The aim is to find the pressure at which Ag2CO3 (C2/m) has a density of 6.68 g/cm³, to within 0.03 g/cm³. Each run uses r2SCAN in VASP. No setting other than 0, 2.5, 5 and 7.5 GPa is available for a run.

Starting at 0 GPa, the calculation returns 5.98 g/cm³. It is established that pressure raises the density. With the value so far too low, the search continues at 2.5 GPa. The result is 6.28 g/cm³.

By a linear estimate from the two most recent runs, the target lies at about 5.8 GPa. At 5 GPa, the nearest available setting, the result is 6.49 g/cm³. The last two runs, joined by a straight line, meet the target near 7.3 GPa. Of the available settings, 7.5 GPa is closest. It gives 6.67 g/cm³. This is within the tolerance, and the search ends.

The following table summarises each run in turn, from first to last.

```
pressure (GPa)  density (g/cm³)
0                          5.98
2.5                        6.28
5                          6.49
7.5                        6.67
```